**Searching among crystals that contain lutetium for a given elastic constant C33**

The task was to find which of 10 crystals that contain lutetium had an elastic constant C33 of 78 GPa, within 9 GPa. The elastic constant C33 was calculated with PET-OMat-S in UPET 0.3.1 for one candidate at a time.

The following table gives the volume per atom of the candidates, which had been calculated earlier.

```
candidate   structure  volume per atom (Å³)
LuScMn2O6       P-3m1                11.922
LaLuAl2O6       P-3m1                12.530
Lu3InN4        P4/mmm                13.352
LuMnIn2Ni4       R-3m                15.184
LuPtSn2        P4/mmm                21.572
LuFe2B2C       I4/mmm                10.762
LuScAl2O6       P-3m1                11.017
Lu2AlAs3        P-6m2                22.231
LuTlTe2          R-3m                34.256
GdLuTe2          R-3m                29.107
```

Among crystals that contain lutetium, a larger volume per atom had mostly come with a lower elastic constant C33 in earlier results, so this trend was followed when picking candidates.

1. The first candidate was Lu3InN4, with a calculated elastic constant C33 of 311 GPa.
2. Because the result was too high, the search turned to a larger volume per atom. GdLuTe2, with a volume per atom of 29.107 Å³, gave 76 GPa.

The result was within the tolerance, so this crystal was the one looked for.